# Finding the biaxial strain in the (10-10) plane that gives BN (wurtzite) its target mean nearest-neighbour distance

For BN (wurtzite), we are looking for the biaxial strain in the (10-10) plane that gives a mean nearest-neighbour distance of 1.5384 Å within 0.0020 Å. Each run is an r2SCAN calculation in VASP. The available settings are -3.6, -2.4, -1.2 and 0 %, and nothing in between can be run.

First up is the run at −3.6 %, which gives 1.5223 Å. Our current value is too low, and stretching a crystal usually moves its atoms apart. That tells us which side to search, so the next setting was −2.4 %, giving 1.5374 Å. With that inside the tolerance, we can stop. The search used two runs altogether.